## Selection of crystals that contain phosphorus with a given band gap

Which of 16 crystals that contain phosphorus has a band gap of 1.356 eV, within 0.090 eV? The band gap is calculated with HSE06 in VASP, one candidate at a time. The structures used here had been relaxed with PBE in a previous step.

The known mean atomic mass of the candidates is as follows.

```
candidate    structure  mean atomic mass (u)
AlGaIn2As3P        R3m                 72.76
AlBSbP            P3m1                 47.63
YAl3P4              Cm                 36.72
B2PN             P-4m2                 16.65
BiSbAsPO10          P1                 42.62
Cs4SnPBr3        P-6m2                102.34
TaNbP2              C2                 83.95
Al4AsP3            R3m                 34.47
Mg2PbP2          P-4m2                 63.55
Zn2HgSn3P6       P-4m2                 72.78
In2AsP              C2                 83.88
Al4SbAsP2          R3m                 45.82
La2PN           P4/mmm                 80.70
AlGaIn2AsP3       Pmm2                 61.77
Y2PN            P4/mmm                 55.70
Al4In2As5P          Cm                 61.93
```

For crystals that contain phosphorus, earlier results indicate that the band gap is mostly smaller where the mean atomic mass is higher. The choice of candidates follows this.

1. The first candidate is Al4AsP3, with a band gap of 2.038 eV.
2. The result exceeds the target. The next candidate therefore has a higher mean atomic mass: AlBSbP (47.63 u), which gives 1.310 eV.

This crystal satisfies the tolerance and is the one looked for, and the search concludes after two runs.